This search looks for a Young's modulus of 305.43 GPa, within 10.00 GPa, among 11 crystals of three elements, calculating one candidate at a time with MACE-MPA-0 in MACE. Earlier calculations provide these mean nearest-neighbour distances for the candidates:

```
candidate  structure  mean nearest-neighbour distance (Å)
CrInO3        Pna2_1                                 2.05
Mg2AgPt       P4/mmm                                 2.79
Mn2Ni3Pt3       P4mm                                 2.59
Pd5Pt3Ge8         Pm                                 2.52
B4As3P         P-43m                                 2.02
AgAu2Sn3       P-6m2                                 2.87
B2CS           I-42d                                 1.75
Zn3Ni2Cu      P4/mmm                                 2.54
SnPb2Te4        Ama2                                 2.93
ThZr2O6         C2/m                                 2.09
Sc2GaN3        P-3m1                                 2.20
```

For crystals of three elements, earlier results show mean nearest-neighbour distance and Young's modulus mostly moving in opposite directions. A larger mean nearest-neighbour distance therefore points to a lower Young's modulus. Candidate one is Zn3Ni2Cu, at 129.28 GPa. Since the result lies below the target, B2CS comes next, with a smaller mean nearest-neighbour distance of 1.75 Å. Its value is 307.07 GPa. This is the crystal the search was looking for.